**Finding the crystal among crystals of space group F-43m with the wanted maximum zone-centre phonon frequency without LO shift**

We have 14 crystals of space group F-43m and want one whose maximum zone-centre phonon frequency without LO shift is 143.18 cm⁻¹, give or take 20.00 cm⁻¹. The maximum zone-centre phonon frequency without LO shift is calculated with PET-OMat-S in UPET 0.3.1, one candidate at a time.

The table below collects the mean nearest-neighbour distance of each candidate, taken from earlier calculations.

| candidate | mean nearest-neighbour distance (Å) |
|---|---|
| ZrPd5 | 2.75 |
| ZrHgIr4 | 2.78 |
| CsRbSnI6 | 3.20 |
| HfPd5 | 2.74 |
| TiPd5 | 2.72 |
| LiInAuSn | 3.01 |
| LuZrPt4 | 2.83 |
| HfTiFe4 | 2.56 |
| ScAlCdAg | 2.92 |
| ZnBe4Ag | 2.35 |
| SrZrPt4 | 2.87 |
| LaMnTlMoO6 | 2.14 |
| AlNiAgPt | 2.66 |
| CoCuAgMo | 2.62 |

Among crystals of space group F-43m, a larger mean nearest-neighbour distance has mostly gone with a lower maximum zone-centre phonon frequency without LO shift in earlier results, so that is our guide here.

First up is TiPd5, with a maximum zone-centre phonon frequency without LO shift of 346.50 cm⁻¹. Too high. Going to a larger mean nearest-neighbour distance, we tried LiInAuSn (3.01 Å) and got 209.01 cm⁻¹. A straight line through the last two results puts the target at a mean nearest-neighbour distance of about 3.15 Å. Of the candidates left, CsRbSnI6 comes closest, with 3.20 Å, and it gives 149.92 cm⁻¹. This crystal meets the target of 143.18 cm⁻¹, which completes the search.